The volume per atom of Sb (R-3m) is calculated at several values of pressure with PBEsol in GPAW, until it reaches 28.373 Å³ to within 0.060 Å³. The settings open to calculation are limited to 0, 0.5, 1 and 2 GPa.

Starting at 0 GPa, the result is 29.557 Å³. At this stage the result is too high. It is known that pressure lowers the volume per atom, so the search moved to 0.5 GPa, which gave 29.220 Å³. The last two runs, joined by a straight line, reach the target at approximately 1.76 GPa. The next run is therefore at 2 GPa, which gives 28.358 Å³. The result is within the tolerance, and no further runs are needed.

All runs described above are listed below in the order in which they were carried out.

\begin{tabular}{lr}
\hline
pressure (GPa) & volume per atom (Å³) \\
\hline
0 & 29.557 \\
0.5 & 29.220 \\
2 & 28.358 \\
\hline
\end{tabular}